Suppose we need a crystal with a Young's modulus of 97.25 GPa, within 10.00 GPa, and we have 12 crystals of two elements to choose from. The Young's modulus is calculated with PBE in VASP, one candidate at a time.

The table below lists the volume per atom of all candidates, taken from calculations done earlier.

| candidate | structure | volume per atom (Å³) |
|---|---|---|
| Sr5Ca3 | I4/mmm | 49.9 |
| MoN | WC type | 10.2 |
| NiSi | NiAs type | 12.9 |
| BP | R-3m | 11.8 |
| EuSe | rock salt | 28.3 |
| InCd3 | Cu3Au type | 24.0 |
| Li2Se | antifluorite | 18.0 |
| ZnO | P4_2/mnm | 13.0 |
| Sb7As | R3m | 31.0 |
| LaSe | rock salt | 28.4 |
| Cu5W | P6_322 | 12.8 |
| Pd3Rh | Cu3Au type | 15.0 |

Earlier work on crystals of two elements shows a trend that helps here, since a larger volume per atom tends to come with a lower Young's modulus. Following this trend, we can pick the next candidate more sensibly. The first candidate is Sb7As, and the calculation gives a Young's modulus of 52.58 GPa. That falls short of the target, so we move to a smaller volume per atom and calculate EuSe (28.3 Å³). The result is 78.13 GPa. This is too low, so we next try a crystal with a smaller volume per atom: InCd3, whose volume per atom is 24.0 Å³. It gives 12.90 GPa. The result for InCd3 has moved away from the target, against our rule of thumb, which shows that the volume per atom is not all that matters. We continue the search from here. To bring the value up toward the target, we pick a crystal with a smaller volume per atom, namely Li2Se with 18.0 Å³. It yields 62.82 GPa. From a linear estimate based on the last two results, the target lies at a volume per atom of about 13.9 Å³. Among those left, ZnO is nearest (13.0 Å³) and gives 93.88 GPa. So this is the crystal we were looking for, with a result close enough to 97.25 GPa. The search took five runs.